Which of 13 crystals of space group Pm has a volume per atom of 13.2 Å³, within 0.5 Å³? The volume per atom is calculated with PBEsol in GPAW, one candidate at a time. For guidance, the mean atomic mass of each candidate is given here.

| candidate | mean atomic mass (u) |
|---|---|
| Ge3SnSe4 | 82 |
| TaW2Mo3 | 139 |
| SbAs3 | 87 |
| Ni2Pd2SiGe3 | 72 |
| Zr2HfWSi4 | 82 |
| AlGa2InSb2As2 | 84 |
| Zn4TeSe2S | 72 |
| CoPtSiGe | 89 |
| ScAl2InN4 | 34 |
| TiCoNi2Si4 | 42 |
| ZnAl2SiN4 | 25 |
| Co2NiRuGe4 | 71 |
| TaWTe3Se | 138 |

In earlier results for crystals of space group Pm, those with a higher mean atomic mass mostly have a larger volume per atom. The choice of candidate follows this trend.

First calculated is CoPtSiGe: 13.8 Å³.

The value exceeds the target, which points to a lower mean atomic mass. AlGa2InSb2As2, with 84 u, gives 27.0 Å³.

For AlGa2InSb2As2, the result moved away from the target. The mean atomic mass is only a rough guide, and another candidate comes next. A lower mean atomic mass should lower the result, so ZnAl2SiN4 (25 u) follows and gives 10.5 Å³.

Drawing a straight line through the two latest points gives a mean atomic mass near 35 u, so ScAl2InN4 (34 u) is next. It gives 12.4 Å³.

A straight line through the last two results puts the target at a mean atomic mass of about 38 u. Of the remaining candidates, TiCoNi2Si4 comes nearest, at 42 u, and gives 12.6 Å³.

The last two results, joined by a straight line, place the target at a mean atomic mass of about 66 u. Co2NiRuGe4, at 71 u, is nearest and gives 13.3 Å³.

This crystal is the one sought, and the search ends.